**Target minimum direct gap of NaSbO3 (R-3) via control of biaxial strain in the (0001) plane**

This search determines the biaxial strain in the (0001) plane that brings the minimum direct gap of NaSbO3 (R-3) to 2.975 eV, within 0.010 eV. Calculations use PBEsol and are performed in VASP 6.6.1. Runs are available only at the following settings: -1, -0.5, 0, +0.5 and +1 %.

The initial calculation at 0 % yields 2.936 eV.

This is below the target. One run does not show in which direction to move, so a second run is made at +0.5 %. It gives 2.865 eV.

A straight line through the last two runs reaches the target at about -0.27 %. The nearest available setting is -0.5 %, which gives 3.004 eV.

Since the target of 2.975 eV lies between the results for the adjacent settings -0.5 % and 0 %, and neither is within the tolerance, the search stops here. Best result: -0.5 %, with 3.004 eV. The straight line joining both results crosses the target at roughly -0.29 %.